The task: find one of 10 crystals of space group Pm whose Young's modulus is 295.5 GPa, within 6.0 GPa. We calculate candidates one by one with PET-MAD-S 1.6 in UPET.

The table below shows the volume per atom for each candidate, taken from earlier calculations.

| candidate | volume per atom (Å³) |
|---|---|
| Al7GaP8 | 20.6 |
| Si5Ge7 | 21.6 |
| Al2InBAs4 | 21.5 |
| Ga4In2As5P | 24.2 |
| Ga2In2SbN3 | 16.4 |
| ScInN2 | 11.9 |
| Cs3KAg2BiSb | 41.0 |
| TaSbO5 | 13.7 |
| TiW3Ge8 | 15.8 |
| Al3Ga3Au2Ir2 | 16.5 |

Earlier data on crystals of space group Pm show a trend. Those with a larger volume per atom mostly have a lower Young's modulus. We let this trend guide the search.

Candidate one is Ga2In2SbN3. The calculation gives 111.9 GPa.

This is too low. So we pick a crystal with a smaller volume per atom: TaSbO5, with 13.7 Å³. It gives 181.2 GPa.

The value falls short. We choose ScInN2, whose volume per atom of 11.9 Å³ is smaller. The calculation yields 296.3 GPa.

That matches the target of 295.5 GPa, and we stop here after three runs.